Which of 10 crystals of space group R-3 has a band gap of 1.29 eV, within 0.10 eV? Each candidate is calculated in turn. The calculations use LDA in GPAW. Before these calculations, the structures had been relaxed with r2SCAN.

For all candidates, the mean atomic mass is known in advance. The values follow.

| candidate | mean atomic mass (u) |
|---|---|
| TiZnBr6 | 74.08 |
| CaTiO3 | 27.19 |
| TiZnCl6 | 40.74 |
| Li2MoGeO6 | 27.85 |
| TiZnF6 | 28.40 |
| Li3SbS3 | 34.11 |
| Li2MoGeS6 | 37.48 |
| La3Co2 | 106.92 |
| NaSc2FeO6 | 26.47 |
| AlInSe3 | 75.74 |

Earlier results for crystals of space group R-3 show a trend. Those with a higher mean atomic mass mostly have a smaller band gap. This guides the choice. The rule applies only to crystals of space group R-3.

A first calculation for Li2MoGeO6 gives 2.32 eV. The result is too high. Next comes TiZnCl6, with a higher mean atomic mass of 40.74 u. Its value is 1.66 eV. This lies above the target. The search moves to a higher mean atomic mass. The candidate is TiZnBr6 (74.08 u), and it gives 1.03 eV. The search ends without a match. The results so far and the search rule put the wanted mean atomic mass between 40.74 u and 74.08 u. No untried candidate falls in that range. The closest result came from TiZnBr6, at 1.03 eV. The search took three runs.